For NiPdRu6Si4 (Pm), the biaxial strain in the (001) plane is sought at which a density of 9.36 g/cm³ is obtained, with a tolerance of 0.01 g/cm³. All runs were carried out with PBE in VASP. Runs can be carried out at -2.25, -1.5, -0.75 and 0 % and at no other settings.

A first run at 0 % gives 9.29 g/cm³. Because stretching a crystal usually lowers its density, and the current value is too low, the search was moved to -0.75 %. There, 9.35 g/cm³ was obtained. This is within the tolerance of the target, 9.36 g/cm³, and the search was ended after two runs.